Adjustment of share of In replaced by Sc to meet a density specification for InN (zinc blende)

Target: a density of 6.82 g/cm³ for InN (zinc blende), within 0.20 g/cm³. The setting varied is share of In replaced by Sc, and the density is calculated with r2SCAN using the unnamed plane-wave code. Runs are available only at 0, 25, 50, 75 and 100 %.

The first run, at 100 %, gives 3.39 g/cm³.

Run one was made at the end of the range and returned too low a value. That leaves settings on one side only. 75 % comes next and gives 4.32 g/cm³.

On a linear estimate the target lies at about 8 %. Running at the nearest available setting, 0 %, yields 6.85 g/cm³.

That is within tolerance of the target, so the search stops here.